The aim is to find, among 9 crystals that contain tin, one with an effective hole mass of 1.846 mₑ, within 0.060 mₑ. We calculate the effective hole mass for one candidate at a time with TASK in GPAW. The structures used here come from an earlier relaxation with PBE. From earlier calculations, the candidates have the following values of band gap:

| candidate | structure | band gap (eV) |
|---|---|---|
| SnSiO4 | Cmmm | 3.54 |
| HfSi2SnO8 | P-1 | 4.20 |
| HfSnO4 | Cmmm | 3.66 |
| CaHgSnSe3 | P-6 | 1.10 |
| ZnSnO3 | R3c | 2.43 |
| SnC | P3m1 | 1.18 |
| SiSnC2 | P3m1 | 1.66 |
| GeSnO4 | Cmmm | 2.04 |
| ZrSnO4 | Cmmm | 3.42 |

Among crystals that contain tin, a larger band gap has mostly gone with a larger effective hole mass in earlier results, and the search uses that as a guide.

The first candidate is SnSiO4, with an effective hole mass of 1.413 mₑ. Since that is too low, we pick HfSi2SnO8, whose band gap is larger at 4.20 eV. Its result is 1.814 mₑ. This crystal is the one we were after, and the search ends.